### Finding the biaxial strain in the (0001) plane that gives NaCNO (R3m) the wanted density

We look for the biaxial strain in the (0001) plane that gives NaCNO (R3m) a density of 1.97 g/cm³, within 0.01 g/cm³, using r2SCAN calculations in GPAW. Keep in mind that calculations are possible at -1.2, 0, +1.2 and +2.4 % only.

We start at 0 % and obtain 1.94 g/cm³.

So far the result is too low, and it is known that stretching a crystal usually lowers its density. The search therefore continues with -1.2 % and obtains 1.97 g/cm³. This result lies within the tolerance, and the search ends here.